**Searching films with (010) faces for a target net spin moment per atom**

Goal: a net spin moment per atom of 1.109 μB, within 0.090 μB, among 12 films with (010) faces. Candidates are calculated singly with PBE in SIESTA.

Table: density of states near the Fermi level for each candidate, taken from earlier calculations.

| candidate | crystal structure | film | DOS within 0.2 eV of the Fermi level (states/eV per atom) |
|---|---|---|---|
| MnNiP(010) | Pnma | 5.2 Å | 0.658 |
| FeNi(010) | Cmmm | 16.1 Å | 0.811 |
| Fe5Ni(010) | Cmmm | 18.1 Å | 0.886 |
| Fe2NiPt(010) | C2/m | 8.0 Å | 0.952 |
| FeCoB2(010) | Amm2 | 4.3 Å | 0.883 |
| CoNi2Ge3(010) | – | 10 Å, Co at the surface | 0.577 |
| FeCo(010) | Amm2 | 4.0 Å | 0.841 |
| Fe3CoNiPt(010) | Amm2 | 3.7 Å | 1.221 |
| Zr2VCoH6(010) | Amm2 | 3.6 Å | 0.460 |
| MnIrSi(010) | Pnma | 3.9 Å | 0.817 |
| Fe3Co(010) | Cmmm | 4.0 Å | 0.953 |
| FeCoB(010) | Ima2 | 10.1 Å | 0.815 |

Earlier results for films with (010) faces show that those with a higher density of states near the Fermi level mostly have a larger net spin moment per atom. This guides the choice of the next candidate.

The first candidate is FeNi(010), with a net spin moment per atom of 1.686 μB. This is too high, so the next candidate has a lower density of states near the Fermi level: MnNiP(010), at 0.658 states/eV per atom. It gives 1.111 μB. This crystal is the one sought, and the search ends.